Question: at what thickness of a film with (11-20) faces is the minimum direct gap of Al2SbP (R3m) equal to 1.924 eV, within 0.050 eV? Method: PBE+D3 calculations with PySCF. The crystal structures were relaxed beforehand with another method, r2SCAN. The choice is limited to 4.1, 8.3, 12.4 and 16.6 Å, the only settings at which runs can be made.

We start at 8.3 Å and get 1.266 eV.

The value is too low. With only one run we cannot yet tell which direction raises it, so a second run follows at 16.6 Å: 0.947 eV.

The result moved away from the target. The next run is on the other side, at 4.1 Å, and gives 1.958 eV.

This is within the tolerance, so the search stops here.